Among 10 sheets that contain selenium, the aim is to find a crystal with an energy above the bulk of 0.471 J/m², within 0.006 J/m². The calculations use r2SCAN+D3(BJ)-ATM in the unnamed plane-wave code and treat one candidate at a time.

The table below collects the layer spacing of the candidates, as found in earlier calculations.

```json
[
  {"candidate": "Al2GaInTeSe3", "form": "4 layers", "layer spacing (Å)": 8.44},
  {"candidate": "Ga2TeSe", "form": "4 layers", "layer spacing (Å)": 8.31},
  {"candidate": "PtTeSe", "form": "2 layers", "layer spacing (Å)": 5.26},
  {"candidate": "WSeS", "form": "3 layers", "layer spacing (Å)": 6.47},
  {"candidate": "WMoSe4", "form": "3 layers", "layer spacing (Å)": 6.60},
  {"candidate": "Sn4Se7S", "form": "2 layers", "layer spacing (Å)": 6.25},
  {"candidate": "GaSe", "form": "3 layers", "layer spacing (Å)": 8.10},
  {"candidate": "HfTaSe4", "form": "2 layers", "layer spacing (Å)": 6.28},
  {"candidate": "InSe", "form": "3 layers", "layer spacing (Å)": 8.51},
  {"candidate": "ZrHf2Se6", "form": "3 layers", "layer spacing (Å)": 6.25}
]
```

Since earlier results for sheets that contain selenium show that those with a larger layer spacing mostly have a lower energy above the bulk, the layer spacing of each candidate offered a guide to where its energy above the bulk would lie.

The first result is that of Ga2TeSe: 0.233 J/m². This is too low, so a crystal with a smaller layer spacing is next: Sn4Se7S, whose layer spacing is 6.25 Å. It gives 0.255 J/m². The result lies below the target. The next candidate therefore has a smaller layer spacing: PtTeSe, at 5.26 Å, which gives 0.469 J/m². The search ends here, as this crystal is the one that was looked for.